### Selection from films that contain magnesium for a given surface energy

Search among 11 films that contain magnesium for a surface energy of 0.548 J/m² within 0.060 J/m², calculating one candidate at a time with CHGNet 0.3.0 in the chgnet package.

Each candidate already has a calculated mean nearest-neighbour distance, listed below.

| candidate | crystal structure | film | mean nearest-neighbour distance (Å) |
|---|---|---|---|
| MgGeP2(110) | I-42d | 6.2 Å | 2.332 |
| MgZn3O4(010) | Amm2 | 11.9 Å | 1.935 |
| MgZn2CdO4(010) | Amm2 | 11.8 Å | 1.975 |
| Mg2Zn2CdTe5(010) | Imm2 | 8.9 Å | 2.686 |
| MgTa2O6(001) | P4_2/mnm | 13.8 Å | 1.939 |
| MgAlGaO4(11-20) | R3m | 6.3 Å | 1.866 |
| Mg3ZnO4(110) | P4/mmm | 10.6 Å | 2.114 |
| MgZnSe2(110) | P4/mmm | 10.9 Å | 2.582 |
| MgSiO3(001) | Pnma | 9.7 Å | 1.828 |
| MgCoF4(010) | Cmmm | 6.6 Å | 1.974 |
| Mg3ZnCd2Te6(010) | Cm | 6.8 Å | 2.712 |

The choice is guided by earlier results for films that contain magnesium: where the mean nearest-neighbour distance is larger, the surface energy is mostly lower.

MgSiO3(001) first: 0.963 J/m².

The result is too high, so MgZn2CdO4(010) follows, its mean nearest-neighbour distance larger at 1.975 Å. Result 1.724 J/m².

The result for MgZn2CdO4(010) goes the wrong way. Mean nearest-neighbour distance does not decide everything. Search goes on. To bring the result down, MgZnSe2(110) was tried, having a larger mean nearest-neighbour distance of 2.582 Å. It gives 0.087 J/m².

By a straight line through the last two points, the target lies near 2.411 Å in mean nearest-neighbour distance. MgGeP2(110) (2.332 Å) is nearest and gives 0.539 J/m².

This crystal meets the target of 0.548 J/m² within tolerance. Search ends.